# Looking for the pressure that gives Mg2SiO4 (I4/mmm) the wanted minimum direct gap

We want the minimum direct gap of Mg2SiO4 (I4/mmm) at 4.510 eV, within 0.020 eV, and need the pressure that gets us there. Method: PBE, program: Quantum ESPRESSO. The available settings are limited to 0, 2.5, 5 and 10 GPa, and the answer must be sought among these.

Starting point 0 GPa, result 4.282 eV. First run was at the edge of the available settings, and the value fell short. That leaves only settings on one side to try. Running 5 GPa next: 4.501 eV. Close enough to 4.510 eV, so we're done.